For HfSeS (single layer), the share of Se replaced by Te was sought at which the calculated mean nearest-neighbour distance equals 2.6043 Å within 0.0040 Å. All runs used PET-MAD-S 1.6 in UPET. Only the settings 0, 25, 50, 75 and 100 % were accessible in the calculations.

A value of 2.6398 Å is obtained in the first run, at 75 %. Because the value is too high and one point alone gives no direction, the next run is placed at 50 %. It yields 2.6193 Å. Joining the last two runs by a straight line gives an estimate of about 32 %, and the closest setting that can be used, 25 %, gives 2.6026 Å. With this value inside the tolerance, the search is complete.